This search targets a minimum direct gap of 6.741 eV (within 0.010 eV) for Ba2SiO4 (Pnma), varying the pressure. All runs use HSE06@PBE in GPAW 26.7.0. We used structures previously relaxed at the PBEsol level. Runs can be performed at 0, 2, 4 and 8 GPa, but not at any intermediate setting.

Starting at 2 GPa, we obtain 6.679 eV. That is below the target. A second run, at 4 GPa, gives 6.745 eV and shows the direction. This is within the tolerance, so the search ends here after two runs. An interpolation between runs places exactly 6.741 eV near 3.88 GPa.